## Finding the share of Sn replaced by Pb that gives Sn2SeS (single layer) a chosen lattice parameter a

At what share of Sn replaced by Pb does the lattice parameter a of Sn2SeS (single layer) come to 4.20 Å, give or take 0.01 Å? This search answers the question with PBEsol calculations run in GPAW. Runs are available at 0, 25, 50, 75 and 100 % and at no other settings.

The first run, at 25 %, gives 4.15 Å.

That is below the target. To learn which way to go we need a second point, and at 0 % the result is 4.13 Å.

The result went in the wrong direction, so we turn around to 50 %, which gives 4.20 Å.

The result is close enough to the target of 4.20 Å, and no further runs are needed.